**Worked example: the pressure at which GaB2PN2 (Cm) reaches a given minimum direct gap**

Here the pressure is varied until the minimum direct gap of GaB2PN2 (Cm) lies within 0.02 eV of 2.11 eV. Every run uses HSE06@PBE and the program GPAW 26.7.0. It should be borne in mind that the atomic positions and cell shapes come from a prior relaxation with rev-vdW-DF2. It should be borne in mind that the computations are limited to 0, 5, 10 and 15 GPa.

At 0 GPa the calculation gives 2.23 eV.

The opening run, at an extreme setting, gave too high a value. That leaves settings on a single side. Next is 10 GPa, with a result of 1.98 eV.

The straight line through the last pair of points crosses the target at about 4.8 GPa, so the next run is at 5 GPa, the nearest setting. It yields 2.12 eV.

The value is now close enough to 2.11 eV, and no further runs are needed.